## Exercise: searching crystals of three elements for a wanted band gap

Exercise: which of 12 crystals of three elements has a band gap of 3.046 eV, within 0.100 eV? The band gap is calculated with mBJ in VASP 6.6.1, one candidate at a time. Structure relaxation was done earlier, with PBE. We start from the mean atomic mass, which is known for all candidates:

| candidate | structure | mean atomic mass (u) |
|---|---|---|
| MgZnSe2 | Cmmm | 61.91 |
| Ga6P5N | C222 | 48.93 |
| Li2ZrO3 | C2/c | 25.52 |
| Bi2SiO5 | Cmc2_1 | 65.75 |
| MgZnO2 | Pmn2_1 | 30.42 |
| Sr3Zr2O7 | I4/mmm | 46.44 |
| Al4BiSb3 | P-4m2 | 85.27 |
| K2ZnTe2 | Ibam | 79.76 |
| CsPbF3 | I4/mcm | 79.42 |
| PbZrO3 | Pnma | 69.28 |
| Ag2PbO2 | C2/c | 90.99 |
| ScGaO3 | C2/m | 32.54 |

Earlier results for crystals of three elements show that those with a higher mean atomic mass mostly have a smaller band gap. We use this to choose the next candidate. For MgZnO2, the first candidate, we get 3.454 eV. The value exceeds the target. Next is ScGaO3, with a higher mean atomic mass, namely 32.54 u. The calculation gives 5.353 eV. The value for ScGaO3 went away from the target. The mean atomic mass is clearly not the only factor. The search continues. We are too high. A crystal with a higher mean atomic mass should help. PbZrO3 has 69.28 u and gives 3.598 eV. A straight line through the last two results puts the target at a mean atomic mass of about 80.84 u. Of the crystals left, K2ZnTe2 comes nearest, with 79.76 u. It gives 3.066 eV. So this is the crystal we wanted. The search took four runs.